## Search over biaxial strain in the (10-10) plane for a target volume per atom of HfMoN2 (P-3m1)

At which biaxial strain in the (10-10) plane does the volume per atom of HfMoN2 (P-3m1) reach 11.26 Å³, within 0.02 Å³? Calculations with PET-OMat-S in UPET are used to find it. Runs are possible at -1.6, -0.8, 0, +0.8 and +1.6 % only.

Run 1, at 0 %: 11.04 Å³. The search moves to +0.8 %, because the value is too low and stretching a crystal usually gives it more volume. At +0.8 % the result is 11.14 Å³.

A straight line through the last two runs reaches the target at about +1.76 %. The nearest available setting is +1.6 %, which gives 11.25 Å³. This is within the tolerance, and the search ends after three runs.